At which strain along [001] under uniaxial stress does the band gap of AlAs (zinc blende) hit 2.69 eV, within 0.01 eV? We find out by running PBE0 calculations in VASP. The crystal structures had been relaxed beforehand with PBEsol. For this study, runs are limited to 0, +1.5, +3 and +4.5 %, with nothing in between.

Our first run is at 0 %. It comes out at 2.80 eV. Too high at the very first setting, which was already at the edge of the range. So the search can only continue on one side, and +1.5 % is the next stop. It returns 2.74 eV.

A linear estimate from the last two points puts the target near +2.8 %, so we run the closest setting, +3 %, and get 2.68 eV. That result is within the tolerance, which wraps up the search after three runs.